**The formation energy of As2Se3 (C2/m) and the share of Se replaced by S that delivers it**

The aim here is to find the share of Se replaced by S at which As2Se3 (C2/m) has a formation energy of -0.1403 eV/atom, give or take 0.0040 eV/atom, using calculations with PBE+D3(BJ) in VASP 6.6.1. Only certain settings are open to the calculations here, namely 0, 33.3, 66.7, 83.3 and 100 %.

A first calculation at 100 % comes out at -0.2017 eV/atom.

The search began at an extreme setting, and the result came out too low. That leaves settings on one side only. Trying 83.3 % next gives -0.1895 eV/atom.

On a straight line through the last two points, the target falls at about 16 %. The closest setting we can use is 0 %, and it yields -0.1270 eV/atom.

Drawing a straight line through the two most recent results puts the target near 18 %. We run at 33.3 %, the closest setting on offer, and get -0.1392 eV/atom.

That is within the tolerance, so the search stops here.